## LiAl (Fd-3m): pressure required for a target lattice parameter a

The pressure is sought at which LiAl (Fd-3m) has a lattice parameter a of 5.763 Å, within 0.030 Å, using calculations with PET-MAD-S 1.6 in UPET. Calculations are available only at 0, 5, 10, 15 and 20 GPa.

A first calculation at 0 GPa gives 6.336 Å. The result is too high, and because pressure usually shortens the lattice parameters, the search moves to 10 GPa, where the value is 5.990 Å.

Drawn through the last two runs, a straight line meets the target at about 16.6 GPa. The next run is at 15 GPa, the nearest setting, and gives 5.872 Å. A linear estimate from the last two runs puts the target near 19.6 GPa. The closest setting available is 20 GPa, which gives 5.774 Å. This falls within the tolerance, which concludes the search.